Here the task is to find the biaxial strain in the (0001) plane that brings the strain normal to the plane of LaIr3 (R-3m) to -1.238 %, with a tolerance of 0.100 %. The runs are done with PET-MAD-S 1.6 in UPET. I can only run the calculation at -1.6, -0.8, +0.8 and +1.6 %, so I will restrict the search to these settings.

I begin at -0.8 %, which gives 0.639 %. I have a value that is too high. Because a crystal that is stretched in a plane usually gets thinner across it, the next setting to try is +1.6 %, and it yields -1.272 %. That is within the tolerance, so I stop here.